Finding the biaxial strain in the (0001) plane that gives AlGaIn2P4 (R3m) a chosen strain normal to the plane

We want to find the biaxial strain in the (0001) plane at which AlGaIn2P4 (R3m) has a strain normal to the plane of -0.4 %, give or take 0.1 %. To get there we run r2SCAN calculations in VASP. Keep in mind that runs are possible only at -1.6, -0.8, +0.8 and +1.6 %, and at no other setting.

Starting at -1.6 %, we get 0.9 %.

Here the physics tells us where to go: a crystal that is stretched in a plane usually gets thinner across it. Our value is too high, so we step to -0.8 % and get 0.4 %.

A straight line through the last two runs reaches the target at about +0.48 %. The nearest setting we can use is +0.8 %, and it gives -0.4 %.

That is within the tolerance, and the search stops after three runs.